Which biaxial strain in the (001) plane yields a density of 2.43 g/cm³ (within 0.01 g/cm³) for Al8Si3C3 (Cm)? We answer with PBE calculations in VASP. Runs are possible at -2, -1, 0, +1 and +2 %, and at no other setting.

The first run, at 0 %, gives 2.50 g/cm³.

The current result is too high. We use the fact that stretching a crystal usually lowers its density and choose +1 % as the next setting. This run gives 2.47 g/cm³.

The linear estimate from the last two runs points to about +2.3 %. We run at +2 %, the closest available setting, and obtain 2.43 g/cm³.

The result meets the target 2.43 g/cm³ within the tolerance, and we stop here after three runs.